Which strain along [111] under uniaxial stress gives CsMgF3 (cubic perovskite) an effective hole mass of 1.156 mₑ? The tolerance is 0.005 mₑ. Runs with WC in FLEUR settle this. The crystal structures had been relaxed beforehand with PBEsol. Runs are available only at the following settings: -3, -1.5, 0, +1.5 and +3 %.

The search starts at -1.5 %. The value there is 1.209 mₑ.

The result is too high. A second point is needed to find the direction. At +1.5 % the value is 1.257 mₑ.

The step led away from the target. The next run is at -3 %. It gives 1.158 mₑ.

The result matches the target of 1.156 mₑ within the tolerance. The search stops after three runs.